Identification of a crystal with a target density of states near the Fermi level among films with (10-10) faces

A crystal with a density of states near the Fermi level of 0.49 states/eV per atom, within 0.05 states/eV per atom, was searched for among 12 films with (10-10) faces. To this end, the density of states near the Fermi level was computed with Quantum ESPRESSO 7.5, using PBEsol, for one candidate at a time.

Below, the mean nearest-neighbour distance known from earlier calculations is tabulated for each of the candidates.

| candidate | crystal structure | film | mean nearest-neighbour distance (Å) |
|---|---|---|---|
| Be2Fe(10-10) | P6_3/mmc | 3.6 Å | 2.1262 |
| TiMoN2(10-10) | P-3m1 | 7.4 Å | 2.0667 |
| LiC6(10-10) | P6/mmm | 14.9 Å | 1.5212 |
| HfTiN2(10-10) | P-3m1 | 7.9 Å | 2.1202 |
| Y2In(10-10) | P6_3/mmc | 4.6 Å | 3.0927 |
| AlCu(10-10) | R-3m | 4.8 Å | 2.4609 |
| Pd(10-10) | P6_3/mmc | 9.5 Å | 2.6910 |
| FeNi(10-10) | R-3m | 3.6 Å | 2.3806 |
| AuPd(10-10) | R-3m | 4.1 Å | 2.7010 |
| NiRu(10-10) | R-3m | 6.0 Å | 2.4687 |
| CuAuSn2(10-10) | P-3m1 | 3.7 Å | 2.6109 |
| Co2NiSi6(10-10) | P-3m1 | 9.8 Å | 2.2712 |

The choice of the next candidate was based on earlier results for films with (10-10) faces, according to which a larger mean nearest-neighbour distance is mostly accompanied by a higher density of states near the Fermi level. The calculation for HfTiN2(10-10), chosen as the first candidate, yielded 0.40 states/eV per atom. This result is too low, so a crystal with a larger mean nearest-neighbour distance was chosen next: Be2Fe(10-10), whose mean nearest-neighbour distance is 2.1262 Å. It gave 0.51 states/eV per atom. This crystal is therefore the one that was sought, and the search was ended.